### Search over pressure for a target lattice parameter c of Zn3SnTe4 (P4/mmm)

For Zn3SnTe4 (P4/mmm), the pressure is varied until the lattice parameter c is within 0.0100 Å of 11.4853 Å. All runs use LDA in CP2K 2026.2. The permitted settings are 0, 1, 2 and 4 GPa. No other values can be requested.

The search starts at 1 GPa, which gives 11.4215 Å. 0 GPa is chosen next. The value so far is too low, and pressure usually shortens the lattice parameters. The run with 0 GPa gives 11.4795 Å. This is within the tolerance, and the search ends.